**Search of crystals of three elements for a wanted maximum zone-centre phonon frequency without LO shift**

Here the task is to pick, out of 10 crystals of three elements, one whose maximum zone-centre phonon frequency without LO shift is 257.57 cm⁻¹, within 20.00 cm⁻¹. Each candidate is run separately with MACE-MPA-0+D3(BJ) in MACE. Below is the mean atomic mass of each candidate, which is known in advance.

```
candidate	mean atomic mass (u)
Al3SbAs2 (Pm)	58.76
Zr3HfO8 (Pm)	48.35
Zr3TiO8 (C222)	37.46
GaInSe2 (R3m)	85.62
Cs2RbI3 (I4/mmm)	122.00
LiInSe2 (P-4m2)	69.93
LiAsSe2 (Cm)	59.95
SiTeO4 (Cmmm)	36.61
Zr3GeO8 (Cmmm)	39.52
Mg5Zn3Se8 (R3m)	59.34
```

Among crystals of three elements, a higher mean atomic mass mostly goes with a lower maximum zone-centre phonon frequency without LO shift, at least in earlier results. That is a useful guide here.

A first run on Zr3GeO8 yields 755.61 cm⁻¹. That is too high, so a crystal with a higher mean atomic mass comes next: GaInSe2, whose mean atomic mass is 85.62 u. It gives 257.56 cm⁻¹. This crystal matches 257.57 cm⁻¹ within tolerance, which ends the search.